Which of 13 crystals of four elements has a transverse speed of sound of 2.724 km/s, within 0.100 km/s? The transverse speed of sound is calculated with PET-OMat-S in UPET 0.3.1 for one candidate at a time.

Earlier calculations provide the mean nearest-neighbour distance for every candidate, as collected in the following table.

\begin{tabular}{lr}
\hline
candidate & mean nearest-neighbour distance (Å) \\
\hline
CoRuSiGe (Pm) & 2.3856 \\
Ti5Nb2NiSi8 (Pm) & 2.4669 \\
NbCuRhRu (P4mm) & 2.6449 \\
SrRu2PbO6 (Fm-3m) & 2.1553 \\
Cs7K5In2As6 (Pm) & 3.1691 \\
FeCo3Ni3Pd (P4mm) & 2.5018 \\
Zr2Ta2VN5 (P-6m2) & 2.2098 \\
CoAgPdPt (Pmmm) & 2.7319 \\
Hf2Nb2CrN5 (I4/mmm) & 2.1506 \\
CuPdSnBi (Pmm2) & 2.7099 \\
WSi2GeO8 (Pmmm) & 1.8490 \\
K3BaSe2Br (P4/mmm) & 3.2887 \\
ZnInAsSe (R3m) & 2.5325 \\
\hline
\end{tabular}

Earlier results for crystals of four elements show that those with a larger mean nearest-neighbour distance mostly have a lower transverse speed of sound, which guides the choice among these candidates.

To begin with, Hf2Nb2CrN5 is calculated and yields 3.182 km/s. Since the result is too high, the next candidate has a larger mean nearest-neighbour distance. This is CoRuSiGe, at 2.3856 Å, and it gives 3.234 km/s. For CoRuSiGe, the result moved away from the target, against the rule of thumb, so the mean nearest-neighbour distance is evidently not all that counts. The search goes on. Next, because the value is too high, comes NbCuRhRu, whose mean nearest-neighbour distance of 2.6449 Å is larger. Its result is 2.634 km/s. The crystal thus meets the target within the tolerance, and the search ended.